# Searching single layers for a wanted electron affinity

This search covers 9 single layers. The goal is an electron affinity of 4.9 eV, within 0.1 eV. Candidates are calculated one at a time with PBE in the unnamed plane-wave code.

The band gap of each candidate was calculated earlier. The next table gives these values.

| candidate | band gap (eV) |
|---|---|
| Bi2S2O | 1.0 |
| HfSnS4 | 0.3 |
| Bi2Se2O | 1.0 |
| MgSnP2S6 | 1.9 |
| PtSe2 | 1.4 |
| NiCl2 | 1.2 |
| Bi2Te2O | 0.5 |
| MoS2 | 1.7 |
| InBiTe2Se | 0.5 |

The choice is guided by earlier results for single layers. In those, the band gap and the electron affinity mostly move in opposite directions. A larger band gap therefore points to a smaller electron affinity.

1. The first candidate is Bi2S2O. Its electron affinity comes out as 4.2 eV.
2. The last result is too low. We therefore try InBiTe2Se, whose band gap of 0.5 eV is smaller. This gives 4.9 eV.

This is the crystal we were looking for. The search stops here.